At which biaxial strain in the (001) plane does the density of Ga2SbAs (P-4m2) reach 5.36 g/cm³, within 0.01 g/cm³? You answer this with PBEsol calculations in GPAW 26.7.0. You can run the calculation only at 0, +1, +2 and +3 %.

At +3 %, the first calculation yields 5.26 g/cm³. So far the result is too low. We know that stretching a crystal usually lowers its density. This tells us which side to search, and the next run uses +2 %, which gives 5.31 g/cm³.

A straight line through the last two runs reaches the target at about +1.0 %. The nearest available setting is +1 %, which gives 5.37 g/cm³. That meets the target within the tolerance. The search ends here, after three runs.